A search among crystals that contain iron for a given net spin moment per atom

The aim of this search is to find which of 13 crystals that contain iron has a net spin moment per atom of 1.386 μB, within 0.050 μB. The net spin moment per atom is calculated for one candidate at a time with PBE in the unnamed code.

The candidates and their densities of states near the Fermi level, as known from earlier calculations, are summarised below.

| candidate | DOS within 0.2 eV of the Fermi level (states/eV per atom) |
|---|---|
| HfFe5Ge2Sn2 (Cm) | 0.685 |
| GaFe2Co (P4/mmm) | 0.735 |
| CaLaFe2O6 (Fm-3m) | 0.340 |
| FePt (CsCl type) | 1.337 |
| Mn3FeSb4 (P2/m) | 0.799 |
| FePt2 (I4/mmm) | 0.703 |
| FeNiW6 (Pm-3) | 0.914 |
| Mn2Fe4HgGe (R-3m) | 1.323 |
| Mn3FeP4 (Pm) | 0.605 |
| FeNi6Os (C2/m) | 1.142 |
| FeMoAs2 (Pmn2_1) | 0.583 |
| Fe2CoNiB4 (Pm) | 0.488 |
| LaYFe2O6 (P4/mmm) | 0.496 |

Earlier results for crystals that contain iron show that those with a higher density of states near the Fermi level mostly have a larger net spin moment per atom, and this guides the choice of candidates. The search started from FeMoAs2, for which the calculated net spin moment per atom is 0.507 μB. The last result is too low, so a crystal with a higher density of states near the Fermi level was taken next: FeNi6Os, with a density of states near the Fermi level of 1.142 states/eV per atom. It gave 0.574 μB. Because the result is too low, a candidate with a higher density of states near the Fermi level followed, namely FePt with 1.337 states/eV per atom. The calculated value is 1.711 μB. Joining the last two results by a straight line gives a density of states near the Fermi level of about 1.281 states/eV per atom for the target. Among those left, Mn2Fe4HgGe (1.323 states/eV per atom) is nearest, and its result was 1.408 μB. This identifies the crystal sought, and no further candidates need to be examined.